## Identification of a crystal with a specified density among crystals of space group P-1

The task was to find which of 10 crystals of space group P-1 has a density of 6.770 g/cm³, within 0.400 g/cm³. The density was calculated for one candidate at a time with PET-OMAD-S in UPET 0.3.1. The mean atomic mass of each candidate was already known and is listed below.

```
candidate  mean atomic mass (u)
ZrTiSi4                      42
Sb4Te3Se3                   111
ZrHfPb4                     183
Li9Al4                       13
Na4GeO4                      25
CuWO4                        52
SrC2                         37
CuIr                        128
Na4SnO4                      31
Na4PbO4                      40
```

The choice was guided by earlier results for crystals of space group P-1, among which a higher mean atomic mass mostly went with a higher density.

Run one was done for SrC2 and gave 3.277 g/cm³. Too low. The next candidate, CuWO4, had a higher mean atomic mass (52 u) and gave 7.818 g/cm³. The last two results, joined by a straight line, indicated a mean atomic mass of roughly 49 u. The next candidate was ZrTiSi4 (42 u), giving 4.575 g/cm³. The search ended without a match. Based on the results so far and the rule that guided the search, the wanted crystal was expected to have a mean atomic mass between 42 u and 52 u, but none of the untried candidates fell in that range. The closest result was that of CuWO4, at 7.818 g/cm³.